**A search among crystals that contain arsenic for a given transverse speed of sound**

The aim is to find, among 9 crystals that contain arsenic, one whose transverse speed of sound is 2.267 km/s within 0.050 km/s. Candidates are done one at a time, with MACE-MPA-0 in MACE. Earlier calculations give the mean nearest-neighbour distance for each candidate. They are listed below.

```
candidate            mean nearest-neighbour distance (Å)
GaB3SbAs3 (Pmm2)                                   2.186
MoAsP (Cmc2_1)                                     2.344
Ba3Zn3AsPTeO14 (P3)                                1.898
In4As3P (Pm)                                       2.631
Al4InAs2P3 (Imm2)                                  2.423
AlGa3Sb3As (Amm2)                                  2.589
LiAsO2 (R-3m)                                      2.213
In4SbAs2P (I-4)                                    2.654
In6As5P (Pm)                                       2.645
```

For crystals that contain arsenic, earlier results link mean nearest-neighbour distance and transverse speed of sound. A larger mean nearest-neighbour distance usually comes with a lower transverse speed of sound. The next candidate is chosen on this basis. The first candidate is MoAsP. Its transverse speed of sound comes out at 3.572 km/s. The value is too high. So the next pick is In4SbAs2P, whose mean nearest-neighbour distance is larger, at 2.654 Å. It gives 1.957 km/s. A linear estimate from the last two results gives a mean nearest-neighbour distance of about 2.594 Å. The nearest remaining candidate is AlGa3Sb3As, with 2.589 Å. Its result is 2.293 km/s. This is the crystal that was sought. The search ends.